Searching point defects in crystals that contain carbon for a given maximum gap near the Fermi level

Find which of 10 point defects in crystals that contain carbon has a maximum gap near the Fermi level within 0.1 eV of 5.6 eV. Each candidate is calculated in turn, using GFN1-xTB in tblite. For reference, earlier calculations provide the distance to the site's neighbours of every candidate:

```json
[
  {"candidate": "SiC7", "crystal structure": "P-42m", "defect": "As-doped, −1% biaxial strain in the (001) plane, cell of 32 atoms", "mean distance to neighbours (Å)": 1.8126},
  {"candidate": "Ge3C5", "crystal structure": "P-43m", "defect": "Si-doped, cell of 64 atoms", "mean distance to neighbours (Å)": 1.9195},
  {"candidate": "Si3SnC4", "crystal structure": "R3m", "defect": "Ge-doped, cell of 32 atoms", "mean distance to neighbours (Å)": 1.9616},
  {"candidate": "C", "crystal structure": "I4_1/amd", "defect": "N-doped, −1% biaxial strain in the (001) plane, cell of 32 atoms", "mean distance to neighbours (Å)": 1.5699},
  {"candidate": "SiC2", "crystal structure": "P3m1", "defect": "6.25% Ga", "mean distance to neighbours (Å)": 1.9507},
  {"candidate": "Si4SnC5", "crystal structure": "R3m", "defect": "P-doped, cell of 30 atoms", "mean distance to neighbours (Å)": 2.2175},
  {"candidate": "Si6SnC7", "crystal structure": "R3m", "defect": "4.76% N", "mean distance to neighbours (Å)": 1.9516},
  {"candidate": "SiC", "crystal structure": "I-4m2", "defect": "3.7% B, +1% biaxial strain in the (001) plane", "mean distance to neighbours (Å)": 1.7780},
  {"candidate": "Si7SnC8", "crystal structure": "Cm", "defect": "Sb-doped, cell of 32 atoms", "mean distance to neighbours (Å)": 2.1277},
  {"candidate": "Si5SnC6", "crystal structure": "Cm", "defect": "Al-doped, cell of 48 atoms", "mean distance to neighbours (Å)": 2.1038}
]
```

For point defects in crystals that contain carbon, earlier results show the maximum gap near the Fermi level is mostly smaller where the distance to the site's neighbours is larger. That points the way.

1. The calculation for P-doped Si4SnC5, taken first, gives 1.5 eV.
2. Since the value falls short of the target, we choose a smaller distance to the site's neighbours: N-doped C (1.5699 Å), which gives 5.6 eV.

The result agrees with the target of 5.6 eV within the tolerance, so this is the crystal sought.